**Choice of biaxial strain in the (001) plane for a target volume per atom of Mo3P (I-42m)**

The volume per atom of Mo3P (I-42m) should reach 13.743 Å³, within 0.030 Å³. The biaxial strain in the (001) plane needed for this is found by PBEsol calculations in VASP. Results can be obtained for -3.6, -2.4, -1.2 and 0 %, but not for intermediate or other settings.

A first run at −2.4 % gives 13.877 Å³. The result so far is too high. The search continues on the side indicated by the fact that stretching a crystal usually gives it more volume, with −3.6 % giving 13.723 Å³. This lies within the tolerance, and the search is complete.